The task is to find the pressure at which Al2Ni2CuPt (P-4m2) has a volume per atom of 13.15 Å³, to within 0.08 Å³. The volume per atom is calculated with LDA in SIESTA. We are restricted to runs at 0, 5, 10 and 20 GPa.

We start at 0 GPa. The result is 14.63 Å³. It is known that pressure lowers the volume per atom. Since the value so far is too high, this points the search toward 10 GPa, and that setting gives 13.77 Å³.

The linear estimate from the last two runs is about 17.2 GPa. The closest setting we can use is 20 GPa, and there the result is 13.11 Å³. This is within the tolerance of the target, so the search ends here.